# Screening crystals of space group R3m for a target minimum direct gap

The search is for a crystal among 8 crystals of space group R3m whose minimum direct gap is 1.674 eV within 0.050 eV. Calculations with vdW-DF-cx in Quantum ESPRESSO 7.5 are done for one candidate at a time. Prior to these calculations, the geometries were relaxed using another method, PBE+D3(BJ).

Already known for each candidate is the mean atomic mass, as listed here:

```
candidate,mean atomic mass (u)
BiSbTeSe2,123
Bi2Sb2Se3S3,99
WTeS,114
InTe,121
MoSeS,69
WSeS,98
InSbTeSe2,104
ScAsTeSe2,81
```

The choice was guided by a trend seen in earlier results for crystals of space group R3m: a higher mean atomic mass mostly comes with a smaller minimum direct gap.

A first calculation for InTe yields 0.164 eV.

The value is too low. A candidate with a lower mean atomic mass, ScAsTeSe2 at 81 u, was calculated next and yields 0.797 eV.

To bring the result up, MoSeS was tried, having a lower mean atomic mass of 69 u. It gives 1.672 eV.

This crystal meets the tolerance and is the one that was looked for.